Adjusting biaxial strain in the (0001) plane to reach a target volume per atom in Al2Cu (CdI2 type)

At which biaxial strain in the (0001) plane does the volume per atom of Al2Cu (CdI2 type) reach 14.6 Å³, within 0.1 Å³? Calculations with PBE in GPAW answer the question. Calculations are available only at -1.2, 0, +1.2 and +2.4 %.

The calculation at 0 %, the first in the series, gives 14.8 Å³.

So far the value is too high. It is known that stretching a crystal usually gives it more volume, and this points to -1.2 % as the next setting. The calculation there gives 14.6 Å³. Since the value is now within the tolerance, no further runs are needed. The search took two runs in all.